Using PBE in GPAW 26.7.0, we look for the biaxial strain in the (001) plane that brings the minimum direct gap of SrTiO3 (I4/mcm) to 2.16 eV, within 0.01 eV. Keep in mind, though, that runs are possible at -3, -2, -1 and 0 % and nowhere in between.

The first run is at 0 %, and it comes out at 1.93 eV. An extreme setting was tried first, and its value is too low. The search therefore moves to the remaining side, starting with -1 %, which yields 2.01 eV. The linear estimate from the last two runs is about -2.9 %. We take -3 %, as close as we can get, which gives 2.17 eV. That is close enough, and with three runs made the search is finished.

The following table lists each of these runs, from the first one to the last.

```
strain (%),minimum direct gap (eV)
0,1.93
-1,2.01
-3,2.17
```